The target is a density of 5.857 g/cm³ for BaO2 (I4/mmm), with a tolerance of 0.020 g/cm³. The setting varied is the biaxial strain in the (110) plane. Each run uses vdW-DF-cx in SIESTA 5.4.2. Runs were possible only at the settings -2, -1, 0, +1 and +2 %.

Run one is at 0 %, with a result of 5.683 g/cm³. The value obtained so far is too low. Since stretching a crystal usually lowers its density, the search moves to −2 %. This run gives 5.858 g/cm³. The result is within the tolerance. No further runs are needed.